## The lattice parameter a of In2AsP (P-4m2) as a function of pressure

At what pressure does the lattice parameter a of In2AsP (P-4m2) reach 4.2118 Å within 0.0080 Å? Runs with SevenNet-l3i5 in SevenNet 0.13.0 settle this. Calculations are available only at 0, 1, 2 and 4 GPa, so the answer must be chosen from these settings.

A first calculation at 2 GPa yields 4.2380 Å.

It is known that pressure usually shortens the lattice parameters. The present value is too high, so the search moves to 4 GPa and obtains 4.1956 Å. No available setting meets the target. The results for 2 GPa and 4 GPa, which are neighbouring settings, bracket 4.2118 Å, but neither lies within the tolerance. The closer is 4 GPa, with 4.1956 Å, and a straight line between the two results reaches 4.2118 Å at about 3.2 GPa.